Calculations with MEAM in LAMMPS 22 Jul 2025 tell us at which pressure the lattice parameter a of AlN (wurtzite) equals 3.088 Å within 0.001 Å. Only the settings 0, 1.5, 3, 4.5 and 6 GPa are available for a run, and the search stays within them.

The search begins at 0 GPa, which gives 3.112 Å. The current result is too high. Since pressure usually shortens the lattice parameters, the next run moves to 3 GPa, which gives 3.100 Å.

A straight line through the last two runs reaches the target at about 6.0 GPa. The nearest available setting is 6 GPa, and it gives 3.088 Å. This lies within the tolerance, so the search stops after three runs.